I want to find which of the 14 crystals that contain silicon reaches a band gap of 3.02 eV, within 0.20 eV. To answer this I calculate one candidate at a time with TPSS in VASP. Structural relaxation was done separately, with LDA, before the calculations reported here. For each candidate I already have the mean atomic mass:

| candidate | structure | mean atomic mass (u) |
|---|---|---|
| HfSi2N4 | Pm | 42 |
| HfSiGeO6 | P2 | 42 |
| Si14GeSn | P-42m | 37 |
| SnSiO4 | I4_1md | 35 |
| In2SiGeO7 | Cm | 40 |
| Ni2PdSi3 | P4mm | 51 |
| ZrNbSiGe | Pmm2 | 71 |
| HfSiO4 | I4_1md | 45 |
| Si3Pb3C2 | P3m1 | 91 |
| Si3Ge5 | R3m | 56 |
| ZrSi3O8 | P2/m | 25 |
| ZrSiGeO6 | P2 | 32 |
| WSiGeO6 | P2 | 42 |
| Si2Ge3C | Imm2 | 48 |

Earlier results for crystals that contain silicon show that those with a higher mean atomic mass mostly have a smaller band gap. This relation guides the choice among the candidates.

I began with Si3Ge5. Its band gap comes out as 0.29 eV. The value lies below the target, which points to a lower mean atomic mass. The next candidate is SnSiO4, with 35 u, and it yields 2.83 eV. I stopped after two runs, since SnSiO4 gives 2.83 eV and so meets the target.